Searching over the pressure for a wanted density of AlCuO2 (P6_3/mmc)

We vary the pressure for AlCuO2 (P6_3/mmc). The goal is a density of 5.141 g/cm³, within 0.020 g/cm³. The calculations use SevenNet-0 in SevenNet 0.13.0. The calculations can be done only at 0, 5, 10 and 15 GPa.

We start at 0 GPa. The result is 4.973 g/cm³.
The result so far is too low. We know that pressure raises the density. So the next run uses 5 GPa. It gives 5.130 g/cm³.
This value is close enough to the target. No further runs are needed.